**Finding the pressure that gives RbGeI3 (cubic perovskite) a chosen volume per atom**

For RbGeI3 (cubic perovskite), the question is which pressure brings the volume per atom to 42.82 Å³ within 0.20 Å³. Calculations with PBE in VASP were used to find out. For this part of the report, the only settings that could be modelled were 0, 0.5, 1, 1.5 and 2 GPa.

A first run was made at 1 GPa, and the result is 40.80 Å³. It is known that pressure lowers the volume per atom. As the result up to this point was too low, this pointed towards 0.5 GPa, which gave 41.76 Å³. A linear estimate from the last two runs puts the target at roughly -0.05 GPa, so the next run was at 0 GPa, the closest setting available. It gives 42.85 Å³. This is close enough to 42.82 Å³ to meet the tolerance, and so the search ended.